For Ta3NbC4 (P4/mmm), the task is to tune the thickness of a film with (110) faces until the work function is 3.45 eV, within 0.02 eV. Each setting is calculated with PBE in GPAW 26.7.0. The calculations can be done at 4.5, 6.7, 9 and 11.2 Å and at no other settings.

At 9 Å, the starting point, the result is 3.56 eV. This is too high. A single run says nothing about which way the value moves, so we tried 6.7 Å as well and got 3.46 eV. This lies close enough to the target value of 3.45 eV, so no further runs are needed.